This search covers 10 crystals that contain bromine. The goal is a density of 4.799 g/cm³ within 0.060 g/cm³, and we calculate candidates one at a time using r2SCAN in VASP 6.6.1.

The following table gives the known mean atomic mass of each candidate.

| candidate | structure | mean atomic mass (u) |
|---|---|---|
| Cs2BrCl | Heusler | 95.3 |
| Li4Br3Cl | Pm-3m | 37.9 |
| CsCu2Br3 | Cmcm | 83.3 |
| Cs2AgBiI2Br4 | I4/mmm | 115.6 |
| Mg4CBr4 | I4/mmm | 47.6 |
| Ag2BrCl | P-4m2 | 82.8 |
| RbYBr2Cl2 | R3m | 67.5 |
| Al4Br7 | R-3m | 60.7 |
| Ag4BrCl3 | P-43m | 77.2 |
| Na2YAgBr6 | Fm-3m | 72.2 |

For crystals that contain bromine, earlier calculations suggest that the mean atomic mass and the density tend to rise together: a higher mean atomic mass mostly means a higher density. That guides which candidate to try.

First up is Ag4BrCl3, with a density of 4.643 g/cm³. That is too low, so a crystal with a higher mean atomic mass is next: Ag2BrCl, whose mean atomic mass is 82.8 u. It gives 4.822 g/cm³. So this is the one, and no further candidates need checking.